Goal: among 9 crystals of space group Amm2, find one with a band gap of 4.3 eV (tolerance 0.2 eV). Each candidate is calculated separately in VASP 6.6.1 at the r2SCAN level. From previous calculations, the mean nearest-neighbour distance of each candidate is listed below.

```
candidate,mean nearest-neighbour distance (Å)
MgCd3Se4,2.6171
Zr2TiNbSi8,2.5310
BaCaHf2O6,2.1520
Li8TiSnO8,1.9030
NaTaO3,2.0754
Cd3HgTeSeS2,2.6112
TiAl4Mo,2.6679
TaCr2WP4,2.3752
RuW,2.6680
```

Choice of candidate uses a trend from earlier results: among crystals of space group Amm2, those with a larger mean nearest-neighbour distance mostly have a smaller band gap. The first calculation, for TiAl4Mo, gives 0.0 eV. The result lies below the target. The next candidate therefore has a smaller mean nearest-neighbour distance: Li8TiSnO8, at 1.9030 Å, which gives 4.1 eV. It meets the target of 4.3 eV. This is the crystal sought.